The pressure at which the volume per atom of Si6Ge7Pb2C (P3m1) comes to 22.156 Å³, within 0.030 Å³, is sought. Calculations were performed with MACE-MPA-0 in MACE 0.3.16. No settings other than 0, 0.5, 1 and 1.5 GPa were considered in the calculations.

The first run, at 0 GPa, gives 22.498 Å³. The next run used 0.5 GPa, which gave 22.313 Å³. This setting was chosen on the side indicated by physics, since pressure lowers the volume per atom and the preceding value was too high. A linear estimate through the last two results gives about 0.92 GPa. The closest available setting, 1 GPa, is used next and yields 22.137 Å³. This value lies within the tolerance, so the search was concluded after three runs.